Which pressure gives VNi3 (I4/mmm) a Fermi velocity of 2.81 ×10⁵ m/s within 0.01 ×10⁵ m/s? Runs with PBE in VASP answer this. Runs are possible only at 0, 4, 8 and 16 GPa.

At 0 GPa: 2.63 ×10⁵ m/s. The first run used the extreme setting, and its value was too low, so only settings on one side remain. Next is 4 GPa, giving 2.68 ×10⁵ m/s.

By a straight line through the last two runs, the target lies at about 14.4 GPa. Run at 16 GPa, the nearest available: 2.80 ×10⁵ m/s. Done: 16 GPa, 2.80 ×10⁵ m/s, after three runs.